The aim is to find a crystal among 9 crystals that contain manganese whose volume per atom is 10.745 Å³, accurate to 0.700 Å³. Candidates are run one at a time with MACE-MPA-0 in MACE.

We already have the mean atomic mass for all the candidates. It is given in the table below.

| candidate | structure | mean atomic mass (u) |
|---|---|---|
| MnAl2Ni3 | I4/mmm | 47.50 |
| Mn4Te2SeS | R3m | 73.25 |
| Mn3Al3IrSn | P-6m2 | 69.59 |
| MnGe | P2_13 | 63.78 |
| Mn6Zn2CN | P4/mmm | 48.64 |
| MnCdTe2 | I-42d | 105.64 |
| MnGe3TeSe3 | P4/mmm | 79.67 |
| MnFe3 | P-6m2 | 55.62 |
| Sr2MnInO5F | Pmmm | 44.40 |

For crystals that contain manganese, previous results suggest that the volume per atom is usually larger when the mean atomic mass is higher. This steers the search.

1. The search begins with MnGe, giving 13.443 Å³.
2. Too high, then, so we look for a lower mean atomic mass and pick MnFe3 (55.62 u). The result is 10.291 Å³.

This is the crystal in question, found after two runs.